For CsLaCl4 (R-3m), I searched for the pressure that gives a lattice parameter a of 4.970 Å within 0.010 Å, using rSCAN in GPAW. The setting can only take the values 0, 1.5, 3, 4.5 and 6 GPa.

At 0 GPa the result is 5.093 Å. The value so far is too high. Since pressure usually shortens the lattice parameters, the next setting to try is 1.5 GPa, which gives 5.022 Å. The last two runs, joined by a straight line, reach the target at roughly 2.6 GPa. At 3 GPa, the nearest possible setting, the result is 4.966 Å. The target was 4.970 Å, and this result is within the tolerance, which ends the search.